The question is at which share of P replaced by As the lattice parameter a of LiZnP (half-Heusler) reaches 5.8695 Å, within 0.0100 Å. Calculations with PET-OMat-S in UPET answer it. Only the settings 0, 25, 50, 75 and 100 % are available for runs.

The first setting is 100 %. It yields 5.9633 Å. Step one took the extreme setting. The value came out too high. This leaves settings on a single side. 50 % is chosen next. The result is 5.8649 Å. The target of 5.8695 Å is met within the tolerance. The search stops here. Interpolation between the runs places the exact value of 5.8695 Å at about 52.3 %.